We looked for the pressure at which the lattice parameter a of CaVO3 (cubic perovskite) comes to 3.737 Å, allowing a tolerance of 0.004 Å. Each run used r2SCAN in VASP. Calculations are available only at the following settings: 3, 6, 9 and 12 GPa.

Starting from 6 GPa, the first result is 3.745 Å. The value so far is too high. Since pressure usually shortens the lattice parameters, the next setting to try is 9 GPa, which gives 3.727 Å. Neither 6 GPa nor 9 GPa gives a result within the tolerance, although these two neighbours enclose the target of 3.737 Å. A straight line between their results reaches the target near 7.3 GPa. The best available setting is 6 GPa, which gives 3.745 Å.